**Finding the pressure that gives SrCuO2 (Cmcm) a set density**

Which pressure gives SrCuO2 (Cmcm) a density of 6.07 g/cm³, within 0.05 g/cm³? Each run is a PET-MAD-S 1.6 calculation in UPET. The available settings are 0, 5, 10, 15 and 20 GPa, and no runs can be made at other values.

First run at 10 GPa: 5.86 g/cm³. The value so far is too low. Since pressure raises the density, the next setting is 20 GPa, which gives 6.29 g/cm³. From a linear estimate, the target lies at about 14.9 GPa. Running the nearest setting, 15 GPa: 6.08 g/cm³. That lies close enough to the target of 6.07 g/cm³, and the search stops here after three runs.

Each run from the text above is listed below in the sequence in which it was done.

```
pressure (GPa),density (g/cm³)
10,5.86
20,6.29
15,6.08
```